# A crystal with a chosen ionisation energy among films with (0001) faces

We look for a crystal among 11 films with (0001) faces with an ionisation energy of 6.614 eV. A result within 0.200 eV counts. Each candidate is calculated on its own with HSE06@PBE in GPAW. The crystal structures were relaxed with PBEsol before these calculations. The following table gives the band gap of every candidate, taken from earlier calculations.

```
candidate        crystal structure                              film  band gap (eV)
Al8In2O15(0001)                  –           11 Å, In at the surface          3.686
Ga2Se3(0001)                P6_122                            12.8 Å          1.967
Si15P2N18(0001)                  –             7 Å, P at the surface          2.809
Si3N4(0001)                 P6_3/m                             7.3 Å          3.346
CaMg2Bi2(0001)               P-3m1                            22.8 Å          1.242
Rb3Sb(0001)               P6_3/mmc                            22.3 Å          0.707
Rh2O3(0001)                   R-3c                             9.2 Å          1.683
SiO2(0001)                  P3_121                            10.9 Å          5.664
Si3H(0001)                       –  10 Å, H-capped, H at the surface          1.488
SiGe(0001)                    R-3m                  19.2 Å, H-capped          1.383
Lu2S3(0001)                   R-3c                             9.0 Å          3.525
```

Earlier results for films with (0001) faces show a trend. Those with a larger band gap mostly have a higher ionisation energy. I used this to choose the next candidate.

Our first candidate is Si3H(0001), with a calculated ionisation energy of 4.945 eV. Since the result is too low, we look for a larger band gap. Si15P2N18(0001) has 2.809 eV. Its result is 6.715 eV. This result is within the tolerance, so the search is over. This is the crystal we wanted.